Of 11 crystals that contain lead, the aim was to identify one with a maximum zone-centre phonon frequency without LO shift of 885 cm⁻¹, to within 30 cm⁻¹. The maximum zone-centre phonon frequency without LO shift was obtained with GFN1-xTB in tblite 0.8.0, candidate by candidate.

The table below gives the mean atomic mass of every candidate, which was known beforehand.

| candidate | mean atomic mass (u) |
|---|---|
| ZnPb6Se7 (R-3m) | 133 |
| Ge11Pb (P3m1) | 84 |
| Ge5Sn4Pb (R3m) | 105 |
| CdPb5Se6 (C2/m) | 135 |
| Ge3Sn4Pb (Pm) | 112 |
| Si5Ge5PbC (Cm) | 60 |
| Si4GePbN8 (I-4) | 36 |
| Si3Sn4Pb (Pmm2) | 96 |
| Si4PbC5 (Cm) | 38 |
| Si5PbN8 (I-4) | 33 |
| Si6SnPb (P-42m) | 62 |

For crystals that contain lead, a higher mean atomic mass had mostly coincided with a lower maximum zone-centre phonon frequency without LO shift in earlier results, so candidates were selected with this in mind.

1. For the first candidate, Si3Sn4Pb, the calculation gave a maximum zone-centre phonon frequency without LO shift of 401 cm⁻¹.
2. The value fell short of the target, and Si5PbN8, whose mean atomic mass of 33 u was lower, was calculated next. It gave 885 cm⁻¹.

This crystal met the target within the tolerance, which concluded the search after two runs.